The aim is to find, among 13 crystals of space group Pmmn, one with a formation energy of -1.44 eV/atom, within 0.10 eV/atom. Candidates are calculated one after the other with r2SCAN in VASP. Candidates, with their mean atomic mass as already known:

| candidate | mean atomic mass (u) |
|---|---|
| ScTaInAs | 103.91 |
| MgCdO2 | 42.18 |
| MgHgO2 | 64.22 |
| Au3Bi | 199.97 |
| Ni3Mo | 68.01 |
| Ti2NbN3 | 38.44 |
| CdCo2O4 | 42.04 |
| Ta2O5 | 63.13 |
| Ni3Sn | 73.70 |
| LiSbSe2 | 71.66 |
| Zr2CN | 52.12 |
| MgZnO2 | 30.42 |
| V2O5 | 25.98 |

The choice of the next candidate follows a trend from earlier results for crystals of space group Pmmn: where the mean atomic mass is higher, the formation energy is mostly higher as well.

The first candidate is Ti2NbN3. Its formation energy comes out as -1.71 eV/atom. The result falls short of the target. Next comes Zr2CN, whose mean atomic mass is higher at 52.12 u. Result: -1.39 eV/atom. This matches -1.44 eV/atom within the tolerance. The search ends here.